## Screening of crystals that contain selenium by density

The question is which of 16 crystals that contain selenium has a density of 5.456 g/cm³, within 0.100 g/cm³. Candidates were calculated one after another with PET-OMat-S using UPET 0.3.1. The mean atomic mass of each candidate is already known and is listed below.

```
candidate     structure  mean atomic mass (u)
TeSe3              R-3c                  91.1
Ga2NiSe4          I-42m                  73.4
Rb2Li2SeS        P2_1/m                  49.3
Zn2SeS              R3m                  60.4
CrMoSe6           Fm-3m                  77.7
MgCdSeS              Cm                  61.9
Sr2FeMoSe6        Fm-3m                  80.1
Zn4Cd4Te7Se        P3m1                 105.2
Sn2TeSe          P4/mmm                 111.0
CaMgGeSe3           P-6                  62.3
Sb2As2Te4SeS       Imm2                 101.5
LaBiSe2O         P4/nmm                 104.4
ZnBeSe2            P3m1                  58.1
MgCd7Se8           P3m1                  90.2
Ge6Te3Se2S         C2/m                  84.0
Mg4Te2SeS            Cm                  57.9
```

For crystals that contain selenium, earlier results indicate that the density is mostly higher where the mean atomic mass is higher. This was taken into account when the candidates were chosen.

1. The first candidate is Zn2SeS, whose density was calculated as 4.587 g/cm³.
2. This result is too low, so a candidate with a higher mean atomic mass was taken next: CrMoSe6, with a mean atomic mass of 77.7 u. It gave 4.481 g/cm³.
3. Against the rule of thumb, CrMoSe6 led away from the target. The mean atomic mass is thus not the sole factor, and further candidates were considered. A crystal with a higher mean atomic mass was needed after this low value, and TeSe3, at 91.1 u, was calculated, giving 6.003 g/cm³.
4. According to a linear estimate, a mean atomic mass of about 86.3 u is required. The nearest candidate left is Ge6Te3Se2S, at 84.0 u, which gave 5.704 g/cm³.
5. A straight line through the last two results indicates a mean atomic mass near 78.1 u. Among those left, Sr2FeMoSe6 (80.1 u) is nearest and gave 5.381 g/cm³.

The result matches the target of 5.456 g/cm³, and the search among the crystals was ended.